Which of 13 crystals that contain zirconium has a maximum zone-centre phonon frequency without LO shift of 214.3 cm⁻¹, within 30.0 cm⁻¹? The maximum zone-centre phonon frequency without LO shift is calculated with SevenNet-l3i5 in SevenNet 0.13.0, one candidate at a time. Already known for all candidates is the mean atomic mass:

```json
[
  {"candidate": "KCaZrTaO6", "structure": "F-43m", "mean atomic mass (u)": 44.73},
  {"candidate": "ZrHfW2Si2", "structure": "P-62m", "mean atomic mass (u)": 115.59},
  {"candidate": "ZrAg2PbTe4", "structure": "Cmm2", "mean atomic mass (u)": 128.07},
  {"candidate": "Zr4GeO10", "structure": "R-3m", "mean atomic mass (u)": 39.83},
  {"candidate": "ZrW2Si2", "structure": "I4/mmm", "mean atomic mass (u)": 103.01},
  {"candidate": "KLaZr2O6", "structure": "Amm2", "mean atomic mass (u)": 45.64},
  {"candidate": "Zr2HfTi2N5", "structure": "R-3m", "mean atomic mass (u)": 52.67},
  {"candidate": "Sr2ZrRuO6", "structure": "Amm2", "mean atomic mass (u)": 46.35},
  {"candidate": "Zr3As4", "structure": "I-43d", "mean atomic mass (u)": 81.91},
  {"candidate": "Ba3ZrTi2S9", "structure": "P4mm", "mean atomic mass (u)": 59.17},
  {"candidate": "Mg2ZrTiO6", "structure": "P4/mmm", "mean atomic mass (u)": 28.37},
  {"candidate": "BaSrZrPbO6", "structure": "F-43m", "mean atomic mass (u)": 61.94},
  {"candidate": "ZrTaC", "structure": "P3m1", "mean atomic mass (u)": 94.73}
]
```

Among crystals that contain zirconium, those with a higher mean atomic mass have mostly had a lower maximum zone-centre phonon frequency without LO shift in earlier results, and the choice of candidates follows this. First candidate: BaSrZrPbO6, giving 748.0 cm⁻¹. The result is too high, so ZrAg2PbTe4 follows, with a higher mean atomic mass of 128.07 u. It yields 218.6 cm⁻¹. The result is within the tolerance, and this crystal is the one sought.